Which thickness of a film with (100) faces gives MgCoO2 (Pmn2_1) a mean nearest-neighbour distance of 1.941 Å, within 0.002 Å? Runs with PET-OMat-S in UPET settle it. Calculations can be done at 4.9, 6.6, 8.2 and 9.8 Å and at no other setting.

A run at 8.2 Å yields 1.934 Å.

The value is below the target. With one run the direction is unknown, so a second run follows at 9.8 Å. It gives 1.942 Å. This is within the tolerance of the target, so the search ends.